At which share of S replaced by O does the maximum zone-centre vibration frequency of Zn2AlAgS4 (I-42m) reach 716 cm⁻¹, within 4 cm⁻¹? Calculations with r2SCAN in the unnamed plane-wave code answer this. Calculations can be run at 0, 25, 50, 75 and 100 % and at no other settings.

Run 1 at 100 %: 733 cm⁻¹. The first run was made at an end of the range, and its value exceeds the target. This leaves settings on one side only, and 75 %, run next, gives 727 cm⁻¹. From a straight line through the last two results, the target lies near 29 %. At 25 %, the closest available setting, the result is 689 cm⁻¹. The linear estimate from the last two runs is about 61 %. The next run uses the nearest available setting, 50 %, and gives 716 cm⁻¹. The run at 50 % gives 716 cm⁻¹, which meets the target of 716 cm⁻¹. The search took four runs.